Data for TaSi2 (P6_422): work function against thickness of a film with (0001) faces

Calculations with PBEsol in GPAW were used to determine the thickness of a film with (0001) faces at which the work function of TaSi2 (P6_422) reaches 4.249 eV, within 0.004 eV. No settings other than 4.4, 6.6, 8.7 and 10.9 Å were considered in the calculations.

The value obtained in the first run, at 6.6 Å, is 4.282 eV.
This is too high, and the direction cannot be told from one run, so a second run is made at 10.9 Å, giving 4.249 eV.
This value lies within the tolerance, so the search was concluded after two runs.